The question: which of 15 crystals of space group Amm2 has a mean nearest-neighbour distance of 2.4740 Å, within 0.0200 Å? The mean nearest-neighbour distance is calculated with WC in SIESTA, one candidate at a time. We already know the mean atomic mass of every candidate. It is listed below:

```
candidate,mean atomic mass (u)
KMgZn3AsO3,42.50
Sr2ZrHfO6,54.09
BaTiO3,46.64
Ca4InAuN2,62.51
KMg3ZnAsO3,33.37
Ga4SbAs3,78.18
KLaZr2O6,45.64
BaCaCu2O4,46.06
MgCd3Te4,108.99
KLaHf2O6,63.10
KLaTi2O6,36.97
TaTlF8,53.73
Sr2HfTiO6,49.76
GaIn3Sb3P,101.30
BaTi2SnO6,44.78
```

We know something from earlier results. In crystals of space group Amm2, the mean nearest-neighbour distance is mostly larger when the mean atomic mass is higher. The search uses this.

1. First candidate: KLaZr2O6, with a mean nearest-neighbour distance of 2.1969 Å.
2. The result is too low. Ga4SbAs3 has a higher mean atomic mass, namely 78.18 u. It comes out at 2.4910 Å.

This is the crystal we wanted. No further candidates are needed.